## Finding a crystal with a target mean nearest-neighbour distance among crystals of space group C2/m

We search 14 crystals of space group C2/m for a mean nearest-neighbour distance of 2.72 Å, within 0.03 Å, and calculate the mean nearest-neighbour distance for one candidate at a time with SevenNet-0 in SevenNet. We already know the mean atomic mass of all candidates, as the following table shows.

| candidate | mean atomic mass (u) |
|---|---|
| HfW3Mo2N6 | 84 |
| CuCrO2 | 37 |
| Sc6BN7 | 27 |
| TaW6 | 183 |
| YInN2 | 58 |
| ScInO3 | 42 |
| Al5Ni4Cu | 43 |
| CoCu4 | 63 |
| Ba2BiSbO6 | 70 |
| Hf2Te2SeS | 121 |
| W3Mo2Si10 | 68 |
| YGaN2 | 47 |
| BaNi2GeAs | 80 |
| YAlN2 | 36 |

The choice follows a trend from earlier results. In crystals of space group C2/m, the mean nearest-neighbour distance is mostly larger when the mean atomic mass is higher.

1. We begin the search with BaNi2GeAs. Its mean nearest-neighbour distance comes out as 2.54 Å.
2. This is below the target, so we pick a crystal with a higher mean atomic mass next: Hf2Te2SeS, with a mean atomic mass of 121 u. It gives 2.70 Å.

The search stops here, after two runs, because this crystal meets the target closely enough.